**Determination of the strain along [1-100] under uniaxial stress that sets the density of BaSrMg4Bi4 (P-3m1)**

Target: a density of 5.704 g/cm³ for BaSrMg4Bi4 (P-3m1), within 0.007 g/cm³. Variable: strain along [1-100] under uniaxial stress. Method: PBE in VASP 6.6.1. Runs are possible only at the following settings: -1.2, 0, +1.2 and +2.4 %.

The first run, at 0 %, gives 5.684 g/cm³.

The current value is too low. Since stretching a crystal usually lowers its density, the next run moves to −1.2 %, which gives 5.717 g/cm³. Neither −1.2 % nor 0 % reaches the tolerance, although the target of 5.704 g/cm³ lies between their results and the two settings are neighbours. The search therefore ends without a match. Closest: −1.2 %, with 5.717 g/cm³. By linear interpolation, the target would be reached at about −0.7 %.